Sought is the strain along [010] under uniaxial stress at which GeSnO4 (Cmmm) has a minimum direct gap of 0.21 eV, within 0.01 eV. Calculations with PBE in CP2K are used. Only -1.5, -0.75, 0, +0.75 and +1.5 % are supported as settings for new runs.

The first run, at 0 %, gives 0.23 eV. Too high. A second run at +0.75 % is needed to establish the direction and gives 0.21 eV. The target of 0.21 eV is thus met within the tolerance, and the search is concluded after two runs.